# Finding the share of Br replaced by Cl that gives CsPbBr3 (cubic perovskite) a target density

We want to find the share of Br replaced by Cl that brings the density of CsPbBr3 (cubic perovskite) to 4.561 g/cm³, give or take 0.020 g/cm³, using r2SCAN in VASP 6.6.1. Runs can be done at 0, 16.7, 50, 83.3 and 100 %, but not at any setting in between or beyond.

Our starting point is 100 %, which gives 4.070 g/cm³. The first run used the setting at one end of the range, and its value came out too low. That leaves only settings on one side, so the next run uses 50 %. It gives 4.360 g/cm³.

Drawing a straight line through the last two points puts the target near 15 %, so we run at 16.7 %, the closest setting available, and get 4.528 g/cm³. The change helped, just not enough, so we push on to 0 %. The result there is 4.604 g/cm³. The search ends without a match. The neighbouring settings 0 % and 16.7 % give results on either side of 4.561 g/cm³, and neither falls within the tolerance. Closest is 16.7 %, at 4.528 g/cm³. Drawing a straight line between them puts the target at roughly 9 %.